# Searching among crystals of space group Imm2 that contain phosphorus for a chosen maximum zone-centre phonon frequency without LO shift

Calculations with GFN1-xTB in tblite are made one candidate at a time, to find which of 11 crystals of space group Imm2 that contain phosphorus has a maximum zone-centre phonon frequency without LO shift of 331.03 cm⁻¹, within 4.00 cm⁻¹.

For every candidate, the mean atomic mass is known in advance, as follows.

| candidate | mean atomic mass (u) |
|---|---|
| Al3AsP2 | 36 |
| Ga2In3As2P3 | 73 |
| Al3As2P | 44 |
| Al5AsP3N | 32 |
| In3As2P | 88 |
| Al6GaAs6P | 51 |
| B3As2P | 36 |
| In7As3P3N | 81 |
| Al5As3P2 | 42 |
| Ga3As2P | 65 |
| In5As4P | 90 |

For crystals of space group Imm2 that contain phosphorus, earlier calculations suggest that the maximum zone-centre phonon frequency without LO shift is mostly lower when the mean atomic mass is higher. The choice of candidates follows that trend. The first candidate is Al6GaAs6P, and its maximum zone-centre phonon frequency without LO shift comes out as 408.45 cm⁻¹. Above the target, then. Next in line is Ga2In3As2P3, chosen for its higher mean atomic mass of 73 u, and it gives 354.26 cm⁻¹. By a linear estimate from the last two results, the target lies near a mean atomic mass of 82 u. The closest remaining candidate is In7As3P3N, at 81 u, which yields 374.13 cm⁻¹. The result for In7As3P3N moved away from the target, against the rule of thumb, so mean atomic mass is not all that counts. The search goes on. Since the value is above the target, In5As4P follows, its mean atomic mass of 90 u being higher. It returns 330.65 cm⁻¹. This crystal fits, and the search ends here.